### Finding a target band gap among crystals that contain oxygen

Sought is a crystal among 15 crystals that contain oxygen whose band gap is 3.03 eV (within 0.20 eV). Candidates are calculated one after the other with r2SCAN, using VASP 6.6.1. Prior to these calculations, the structures were relaxed with r2SCAN+D3(BJ).

The mean atomic mass is already known for each candidate and is listed below.

| candidate | structure | mean atomic mass (u) |
|---|---|---|
| ZnSn3O4 | Pmm2 | 60.69 |
| Hf2CO2 | I4/mmm | 80.20 |
| CdHg3O4 | Pm | 97.27 |
| Mg2SO4 | P2/c | 20.67 |
| SnO | Pmn2_1 | 67.35 |
| TeCO | R3m | 51.87 |
| AsP2H5O10 | P-1 | 16.77 |
| CSO | R3m | 20.02 |
| Al2Ge4O11 | P-1 | 30.62 |
| Cu2SO4 | P2/c | 31.88 |
| ZnCu2SnO4 | P4mm | 46.90 |
| ZnCdSn2O4 | Pmm2 | 59.90 |
| MgSnO2 | P2_1/m | 43.75 |
| MgSn5O6 | P4mm | 59.49 |
| CO2 | rutile | 14.67 |

For crystals that contain oxygen, earlier results indicate that the band gap is mostly smaller when the mean atomic mass is higher. This trend was applied when selecting candidates. The first candidate is MgSnO2, for which 2.01 eV is obtained. Since the value is too low, a lower mean atomic mass is looked for. Cu2SO4 (31.88 u) is chosen and gives 1.07 eV. With Cu2SO4, the result moved away from the target instead of toward it. The mean atomic mass is evidently not all that counts, and further candidates are tried. With the result below the target, CO2 is calculated next, as its mean atomic mass of 14.67 u is lower. This yields 7.27 eV. Following a straight line through the last two results, a mean atomic mass of about 26.44 u should fit. Al2Ge4O11, with 30.62 u, is the nearest remaining and gives 2.97 eV. The search is complete at this point. The crystal sought is this one, found after four runs.